# Which biaxial strain in the (0001) plane gives TiCd2SnO6 (R3) the wanted volume per atom

Search for TiCd2SnO6 (R3): at what biaxial strain in the (0001) plane is the volume per atom equal to 12.661 Å³, within 0.020 Å³? Each run is a PBEsol calculation in VASP. Runs are available only at -2, -1, 0, +1 and +2 %.

Starting at 0 % gives 12.437 Å³. So far the value is too low. The search moves to +1 % because stretching a crystal usually gives it more volume. Result: 12.554 Å³.

A linear estimate from the last two runs puts the target at about +1.9 %. The next run is at +2 %, the nearest setting. Result: 12.671 Å³. This meets the target of 12.661 Å³. No further runs.